# Selecting from crystals that contain selenium by their mean nearest-neighbour distances

Which of 14 crystals that contain selenium has a mean nearest-neighbour distance of 2.7559 Å, within 0.0200 Å? To answer this, MACE-MPA-0 calculations are run in MACE 0.3.16 on one candidate after another.

Each candidate's mean atomic mass is known from the outset and is listed below.

```
candidate	mean atomic mass (u)
AlAgSeS (R3m)	61.5
MgZn2Se3 (P-3m1)	65.3
Y4TeSeO4 (Cmmm)	62.6
Zn3CdSe4 (P3m1)	78.1
CdHg2Se2S (Imm2)	117.3
CrAuSe2 (P-3m1)	101.7
GaIn3Te2Se2 (C2)	103.4
Zn3CdSeS3 (Amm2)	60.5
MgCdSeS (Pmm2)	61.9
SrPbSe2 (R-3m)	113.2
Mg3Se2S (I-4m2)	43.8
CsAlSe2 (Fd-3m)	79.5
Zn3HgTe2SeS (P3m1)	95.4
Ge2TeSe (R3m)	88.0
```

Earlier results suggest a useful rule for crystals that contain selenium: where the mean atomic mass is higher, the mean nearest-neighbour distance is mostly larger as well. The search followed this rule in choosing candidates.

For Zn3HgTe2SeS, the first candidate, the mean nearest-neighbour distance is 2.5459 Å. Since the result lies below the target, the next candidate should have a higher mean atomic mass. This is SrPbSe2, with 113.2 u, and its calculation gives 3.1357 Å. A straight line through the last two results puts the target at a mean atomic mass of about 101.7 u. Of the remaining candidates, CrAuSe2 comes nearest, with 101.7 u, and it gives 2.6789 Å. A linear estimate from the two most recent results places the target near a mean atomic mass of 103.6 u. Among the crystals left, GaIn3Te2Se2, with 103.4 u, is closest and yields 2.7396 Å. This crystal therefore meets the target of 2.7559 Å, and no further candidates need to be examined.